We have 8 crystals of space group Cmcm that contain oxygen and want one whose lattice parameter b is 11.0312 Å, give or take 0.0400 Å. The lattice parameter b is calculated with PBE+D3(BJ) in the unnamed code, one candidate at a time. For guidance we have the mean atomic mass of all candidates, as follows:

\begin{tabular}{lr}
\hline
candidate & mean atomic mass (u) \\
\hline
LiHO & 8 \\
NiO2 & 30 \\
AgO2 & 47 \\
AuO2 & 76 \\
SiPbO3 & 57 \\
PbGeO3 & 66 \\
CuO2 & 32 \\
SnPbO3 & 75 \\
\hline
\end{tabular}

We lean on earlier results for crystals of space group Cmcm that contain oxygen, in which a higher mean atomic mass mostly goes together with a larger lattice parameter b. We began with NiO2, whose lattice parameter b comes out at 10.1624 Å. Too low. Going to a higher mean atomic mass, we tried SnPbO3 (75 u) and got 11.0949 Å. That is too high, so we moved to a crystal with a lower mean atomic mass: PbGeO3, at 66 u. It gives 11.0414 Å. This crystal meets the target of 11.0312 Å, which completes the search.